This section records a search among 11 crystals of three elements for one with a transverse speed of sound of 2.31 km/s, within 0.07 km/s. Each candidate was calculated in turn with PET-OMat-S in UPET 0.3.1. The following table shows, for every candidate, the mean nearest-neighbour distance known from earlier calculations.

| candidate | structure | mean nearest-neighbour distance (Å) |
|---|---|---|
| TiFe6Si6 | P6/mmm | 2.40 |
| Si5Ge4Sn3 | P31m | 2.49 |
| Al3Cu2Ag | C2 | 2.65 |
| Cd2TeSe | P3m1 | 2.74 |
| In3CoCu | P3m1 | 2.65 |
| ZrCuSn2 | P4/nmm | 2.82 |
| TiCuAg2 | P3m1 | 2.74 |
| Li8TeS3 | Pm-3m | 2.54 |
| CoCuPt2 | R3m | 2.58 |
| Hf2TiMo | Heusler | 2.91 |
| CrCo2Si | Heusler | 2.44 |

For crystals of three elements, earlier results indicate that a larger mean nearest-neighbour distance mostly goes with a smaller value of transverse speed of sound, and I chose the candidates with this in mind.

My first calculation was for In3CoCu. The result is 2.15 km/s. That is too low, so I turned next to a crystal with a smaller mean nearest-neighbour distance: CoCuPt2, whose mean nearest-neighbour distance is 2.58 Å. It gives 2.29 km/s. This crystal is the one I was looking for.